# Setting the Debye temperature of ScN (rock salt) by variation of share of Sc replaced by Y

Target: Debye temperature of ScN (rock salt) equal to 773.51 K, within 10.00 K. The share of Sc replaced by Y needed is found from PBE calculations in VASP. Runs are possible only at the following settings: 0, 25, 50, 75 and 100 %.

Starting at 50 %, a value of 707.99 K is found. Below target. To learn the direction, 75 % is tried next: 655.89 K. A straight line through the last two runs reaches the target at about 19 %. The nearest available setting, 25 %, gives 779.22 K. This is within the tolerance, and the search ends.